The question was which strain along [010] under uniaxial stress brings the uniaxial stress of NiPd2RuSi4 (Pm) to -1.06 GPa, give or take 0.10 GPa. I answered it with PET-MAD-S 1.6 runs in UPET. Keep in mind that the settings are limited to -1, -0.5, +0.5 and +1 %.

The starting point was +0.5 %, which gave 0.39 GPa. So far the value is too high. Since more stretching needs more tensile stress, the next setting should be -1 %. It gives -1.08 GPa. This lies within the tolerance of the target. The search took two runs.